Which of the crystals of four elements has the wanted net spin moment per atom

Here's a search through 9 crystals of four elements for a net spin moment per atom of 0.5 μB (tolerance 0.1 μB). Each net spin moment per atom is a PBE calculation in Quantum ESPRESSO 7.5, done one candidate at a time. Structural relaxation was done separately, with PBEsol, before any of these values were calculated. From earlier calculations we already know the density of states near the Fermi level of every candidate:

| candidate | structure | DOS within 0.2 eV of the Fermi level (states/eV per atom) |
|---|---|---|
| MnCoNiPt | Pmm2 | 0.96 |
| ZrCo2PbO6 | P4/mmm | 0.33 |
| La2NiSiO6 | P4/mmm | 0.16 |
| ScTiAl2O6 | R3 | 0.52 |
| Ba2CuWO6 | Fm-3m | 0.41 |
| Y2Mn2S3O3 | P-4m2 | 0.42 |
| Tl2OsBr3Cl3 | Fmm2 | 0.49 |
| BaLaFe2O6 | Fm-3m | 0.33 |
| AlFe4Pd2Bi | R3m | 0.63 |

Looking at earlier results for crystals of four elements, those with a higher density of states near the Fermi level tend to have a larger net spin moment per atom. I used that to pick candidates.

The first candidate is MnCoNiPt, and its net spin moment per atom comes out at 1.5 μB.

That's too high, so next is a crystal with a lower density of states near the Fermi level: ScTiAl2O6, at 0.52 states/eV per atom. It gives 0.1 μB.

From the last two results, a linear estimate gives a density of states near the Fermi level of about 0.65 states/eV per atom. Of the remaining crystals, AlFe4Pd2Bi is nearest with 0.63 states/eV per atom. Its result is 1.3 μB.

After three runs, I have to report that the search came up empty. The results and the search rule both point to a density of states near the Fermi level somewhere between 0.52 states/eV per atom and 0.63 states/eV per atom, and there's no untried candidate in that interval. ScTiAl2O6's value of 0.1 μB was the nearest we got.